# Mg2Ge (antifluorite): setting the density by pressure

Goal of this search: a density of 3.37 g/cm³ for Mg2Ge (antifluorite), with a tolerance of 0.01 g/cm³. The setting varied is pressure. Calculations use PBEsol in VASP 6.6.1. The choice of settings is fixed. Calculations can be done at 0, 1.5, 3 and 4.5 GPa, and at no other values.

We start at 0 GPa. The result is 3.13 g/cm³. Here the result is too low. It is known that pressure raises the density. Following this, we try 3 GPa. It yields 3.29 g/cm³.

Next comes a linear estimate. The last two runs point to about 4.5 GPa. At 4.5 GPa, the closest setting, the result is 3.37 g/cm³. The result matches 3.37 g/cm³ within the tolerance. We stop here.